We are looking among 10 films with (11-20) faces for one with a surface energy of 0.647 J/m², to within 0.060 J/m². Each candidate is calculated separately with PET-OMat-S in UPET.

The following table collects the mean nearest-neighbour distance of the candidates from earlier calculations.

```json
[
  {"candidate": "Sc2Te2Se(11-20)", "crystal structure": "P-6m2", "film": "4.4 Å", "mean nearest-neighbour distance (Å)": 2.702},
  {"candidate": "GaAlP2(11-20)", "crystal structure": "R3m", "film": "9.6 Å", "mean nearest-neighbour distance (Å)": 2.359},
  {"candidate": "ZrHfC2(11-20)", "crystal structure": "R-3m", "film": "8.2 Å", "mean nearest-neighbour distance (Å)": 2.236},
  {"candidate": "AlCo(11-20)", "crystal structure": "R-3m", "film": "6.7 Å", "mean nearest-neighbour distance (Å)": 2.434},
  {"candidate": "NaCoO2(11-20)", "crystal structure": "R-3m", "film": "7.2 Å", "mean nearest-neighbour distance (Å)": 2.005},
  {"candidate": "SrZrBi2(11-20)", "crystal structure": "R-3m", "film": "6.5 Å", "mean nearest-neighbour distance (Å)": 3.056},
  {"candidate": "Ca3Se2S(11-20)", "crystal structure": "P-6m2", "film": "6.1 Å", "mean nearest-neighbour distance (Å)": 2.771},
  {"candidate": "Mg4TeS3(11-20)", "crystal structure": "P3m1", "film": "10.4 Å", "mean nearest-neighbour distance (Å)": 2.461},
  {"candidate": "WN(11-20)", "crystal structure": "WC type", "film": "7.1 Å", "mean nearest-neighbour distance (Å)": 2.144},
  {"candidate": "MgZnSeS(11-20)", "crystal structure": "P3m1", "film": "10.1 Å", "mean nearest-neighbour distance (Å)": 2.382}
]
```

Among films with (11-20) faces, a larger mean nearest-neighbour distance mostly goes with a lower surface energy, according to earlier results. This tells us where to look first. We begin with NaCoO2(11-20) and obtain 1.087 J/m². To bring the value down we choose a larger mean nearest-neighbour distance: WN(11-20) has 2.144 Å and gives 1.777 J/m². With WN(11-20) we went further from the target instead of closer. The mean nearest-neighbour distance clearly does not decide everything, but we continue. To bring the value down we choose a larger mean nearest-neighbour distance: AlCo(11-20) has 2.434 Å and gives 1.868 J/m². This goes against our rule of thumb: AlCo(11-20) took us away from the target. So the mean nearest-neighbour distance is only a rough guide, and the search goes on. To bring the value down we choose a larger mean nearest-neighbour distance: Ca3Se2S(11-20) has 2.771 Å and gives 0.734 J/m². Above target, so we go to SrZrBi2(11-20), whose mean nearest-neighbour distance is larger at 3.056 Å. Result: 0.605 J/m². This is close enough to the target of 0.647 J/m², and the search ends with this crystal after five runs.